K5AuI2O2 (Pbam): the pressure that gives a minimum direct gap of 2.34 eV within 0.02 eV is sought. Each run uses PBEsol in VASP. Only 0, 1, 2 and 4 GPa are open for calculation.

First run at 0 GPa gives 2.06 eV.

Starting at an end of the range gave a value that was too low. That leaves settings on one side only. The next run uses 2 GPa and gives 2.34 eV.

This result is close enough to 2.34 eV, and the search ends.